For CdCu2GeSe4 (I-42m) I wanted the biaxial strain in the (001) plane at which the strain normal to the plane reaches -1.278 %, within 0.300 %. I searched for it with PBEsol+D3(BJ) calculations in GPAW. The available settings are -2, -1, +1 and +2 %. No runs are possible between or beyond these values.

My first run was at -1 %. It gave 1.456 %.
At this point the result was too high. It is known that a crystal that is stretched in a plane usually gets thinner across it, and that told me which side to search on. The next setting was +1 %, with a result of -1.466 %.
Since this lies within the tolerance, no further runs were needed. The search took two runs in total.
Between the runs, an interpolation puts the exact value of -1.278 % at about +0.87 %.